Calculations with PBE in GPAW were used to find at which share of Al replaced by Ga the formation energy of BaCaAl8 (Cmmm) came to -0.377 eV/atom, within 0.007 eV/atom. Only 0, 12.5, 50, 75 and 100 % were available as settings for the runs.

The search began at 50 %, which gave -0.331 eV/atom. The result lay above the target, and a second point was needed to find the direction. At 75 % the value was -0.354 eV/atom. The last step went the right way but not far enough, so the next run was at 100 %, further on. It gave -0.390 eV/atom. The search ended without a match. Settings 75 % and 100 % are neighbours, and their results bracketed -0.377 eV/atom, yet both fell outside the tolerance. 100 % came closest at -0.390 eV/atom, and linear interpolation placed the target near 91 %.